The question is at which biaxial strain in the (111) plane the maximum zone-centre phonon frequency without LO shift of WS3 (ReO3 type) reaches 397 cm⁻¹, to within 2 cm⁻¹. We answer it by calculation with optB88-vdW in VASP. The calculations are limited to a fixed set of settings, namely -2.4, -1.2, 0, +1.2 and +2.4 %, and no values in between are available.

We begin at 0 % and obtain 354 cm⁻¹. The value is below the target. With a single point the direction is not yet known, so a second run follows at -1.2 %. It gives 375 cm⁻¹. A linear estimate from the last two runs puts the target at roughly -2.5 %. The nearest setting is -2.4 %, which gives 396 cm⁻¹. This result is within the tolerance, so the search is finished.